Matching a prescribed volume per atom within a set of crystals that contain strontium

Using UPET with PET-MAD-S 1.6, volume per atom is calculated candidate by candidate to find which of 12 crystals that contain strontium reaches 14.073 Å³ within 0.700 Å³.

The mean atomic mass of each candidate is already known and listed below.

| candidate | mean atomic mass (u) |
|---|---|
| BaSr4 (R-3m) | 98 |
| Sr2Al3Ge3PbH3 (R3) | 57 |
| SrTi2PbO6 (P4/mmm) | 49 |
| Sr2ZnP2 (I4/mmm) | 61 |
| SrAlGa (P-6m2) | 61 |
| SrSnN2 (P4/nmm) | 59 |
| SrPd5 (P6/mmm) | 103 |
| SrPd2As2 (I4/mmm) | 90 |
| Sr2HfTiO6 (Fm-3m) | 50 |
| SrYGaO4 (I4mm) | 44 |
| SrIn2 (P6_3/mmc) | 106 |
| SrCdF4 (P4/nmm) | 46 |

The choice of candidates relies on a trend from earlier results for crystals that contain strontium: a higher mean atomic mass mostly goes with a larger volume per atom.

The first candidate, SrPd5, gives a volume per atom of 18.548 Å³. Next is BaSr4, whose mean atomic mass of 98 u is lower. Its result is 57.540 Å³. The result for BaSr4 moved away from the target, against the rule of thumb, so mean atomic mass is not the only factor. The search continues. Since the value is too high, SrYGaO4 is tried next, having a lower mean atomic mass of 44 u. It yields 12.504 Å³. A straight line through the last two results puts the target at a mean atomic mass of about 46 u. Closest among those left is SrCdF4 (46 u), which gives 14.487 Å³. Since this agrees with the target of 14.073 Å³, the search ends with this crystal.